## Matching a required effective hole mass within crystals of three elements

The task is to find, among 13 crystals of three elements, one whose effective hole mass is 0.44 mₑ within 0.02 mₑ. The effective hole mass comes from LMBJ calculations in VASP 6.6.1, run for one candidate at a time. Before these calculations, the structures had been relaxed with r2SCAN.

Earlier calculations already provide the band gap of all candidates:

```
candidate     structure  band gap (eV)
In3As2P           I-4m2            0.8
Al3As2P           I-4m2            2.2
B2SeC             I-42d            1.7
AlGaTe2          I4/mcm            0.6
CdGeAs2           I-42d            0.5
NbRhPb     half-Heusler            0.8
B2TeC             I-42d            0.9
Zr3HfO8            R-3m            4.7
B2CS              I-42d            2.4
SrZn2O3            Immm            3.2
ZnBeS2           Pmc2_1            4.6
ZnCd3Te4           P3m1            1.8
NbRhGe     half-Heusler            0.7
```

In earlier results for crystals of three elements, the band gap and the effective hole mass mostly rise together. A larger band gap therefore points to a larger effective hole mass, and that guides the choice. The search begins with Zr3HfO8, which gives 0.77 mₑ. To bring the value down, the next candidate has a smaller band gap: SrZn2O3 (3.2 eV). The result is 1.31 mₑ. This run on SrZn2O3 did not follow the expected trend, so the band gap is not the only thing that counts. The search continues. To bring the value down, the next candidate has a smaller band gap: CdGeAs2 (0.5 eV). The result is 0.11 mₑ. Linearly, the last two results point to a band gap near 1.2 eV. The next candidate is B2TeC, whose band gap of 0.9 eV is nearest, and it gives 0.45 mₑ. That is within the tolerance, so this crystal is the one being looked for.